# Selecting from crystals of two elements by elastic constant C33

Given 12 crystals of two elements, we look for one whose elastic constant C33 equals 238.66 GPa within 10.00 GPa, calculating candidates one by one with MACE-MPA-0+D3(BJ) in MACE. Earlier calculations give the following values of formation energy for the candidates.

| candidate | formation energy (eV/atom) |
|---|---|
| GeO2 (rutile) | -1.8876 |
| B2S3 (P3_121) | -0.3634 |
| AlO (I4/mmm) | -2.5338 |
| SnS2 (CdI2 type) | -0.5531 |
| Bi2Se3 (R-3m) | -0.4499 |
| InAs (wurtzite) | -0.1907 |
| AgI (wurtzite) | -0.4170 |
| SiO2 (R32) | -2.9493 |
| Bi3Sb5 (R3m) | -0.0020 |
| AlN (wurtzite) | -1.5533 |
| CdS (wurtzite) | -0.6845 |
| SnO2 (rutile) | -1.9366 |

Among crystals of two elements, a higher formation energy mostly goes with a lower elastic constant C33, according to earlier results. The search uses this rule.

The first candidate is B2S3. Its elastic constant C33 comes out as 47.20 GPa.

The result is below target, so a lower formation energy is called for. AlN has -1.5533 eV/atom and comes out at 237.17 GPa.

This crystal is the one sought, and the search ends.